## Picking a crystal with a set density of states at the Fermi level from crystals of space group R3

The question is which of 10 crystals of space group R3 has a density of states at the Fermi level of 0.238 states/eV per atom, within 0.010 states/eV per atom. The density of states at the Fermi level is calculated with PBE in the unnamed code, one candidate at a time.

Earlier calculations give the volume per atom of every candidate, listed below.

```
candidate  volume per atom (Å³)
TiTaMn2O6                11.460
Ni4SiGe3                 12.844
ZnCuSn2O6                11.818
Cu2GeSnO6                10.966
YV3O6                    11.036
TiMn2MoO6                11.078
CdCuSn2O6                12.583
Pt4SiGe3                 16.328
TiNbMn2O6                11.335
Pd4SiGe3                 15.794
```

The choice is guided by a trend seen in earlier results for crystals of space group R3: a larger volume per atom mostly goes with a lower density of states at the Fermi level.

Starting with TiNbMn2O6, the result is 0.415 states/eV per atom. To bring the value down, Ni4SiGe3 is next, as its volume per atom is larger (12.844 Å³). The result is 0.324 states/eV per atom. With the last result too high, Pd4SiGe3 follows (volume per atom 15.794 Å³, which is larger), and it gives 0.333 states/eV per atom. That moved away from the target for Pd4SiGe3, so the rule based on volume per atom clearly has limits. Since the result is above the target, I picked Pt4SiGe3, with a larger volume per atom of 16.328 Å³, and got 0.239 states/eV per atom. This crystal matches 0.238 states/eV per atom within tolerance, which ends the search.